The question is which of 14 crystals of three elements has an effective hole mass within 0.08 mₑ of 0.67 mₑ. GLLB-SC calculations in GPAW 26.7.0 are done for one candidate at a time. The crystal structures had been relaxed with r2SCAN before these calculations.

For each candidate, the minimum direct gap is already known from earlier calculations and is shown in the table.

```
candidate         structure  minimum direct gap (eV)
BaAsH                   R3m                     2.24
Mg2TeSe                R-3m                     2.67
CsPbI3     cubic perovskite                     2.42
BaSbH                   R3m                     1.81
Al3B5N8                  Cm                     5.58
Si7SnC8                P3m1                     3.21
ZnCd3Te4                 Cm                     1.36
Y2Ti2O7                C2/m                     6.42
Al4AsP3                  Cm                     2.82
GaAlSb2                 R3m                     0.65
Ge4SnTe5                 Cm                     0.82
Ge2SnS3                  Cm                     0.73
K2ZrO3                 Pnma                     7.58
Rb3BrO                Pm-3m                     3.57
```

Earlier results for crystals of three elements show that those with a larger minimum direct gap mostly have a larger effective hole mass. This was used to guide the choice.

The search begins with Ge4SnTe5, which gives 0.19 mₑ. The value is below the target, and BaSbH, with a larger minimum direct gap of 1.81 eV, is tried next. It gives 0.29 mₑ. A straight line through the last two results puts the target at a minimum direct gap of about 5.57 eV. Of the candidates left, Al3B5N8 comes nearest, with 5.58 eV, and it gives 0.75 mₑ. This crystal is therefore the one that was looked for.